# Locating the share of Ge replaced by Si at which Ge (diamond) reaches a set mean nearest-neighbour distance

We search for the share of Ge replaced by Si that brings the mean nearest-neighbour distance of Ge (diamond) to 2.42 Å, allowing 0.01 Å, using MACE-MPA-0 in MACE. Only the settings 0, 37.5, 62.5, 75 and 100 % can be computed, and the search is restricted to them.

A first run at 0 % yields 2.48 Å.

Run one was made at the edge of the available settings. Its value was too high, which leaves settings on one side only. Setting 37.5 % comes next and gives 2.42 Å. That meets the target of 2.42 Å within the tolerance. The search ends after two runs.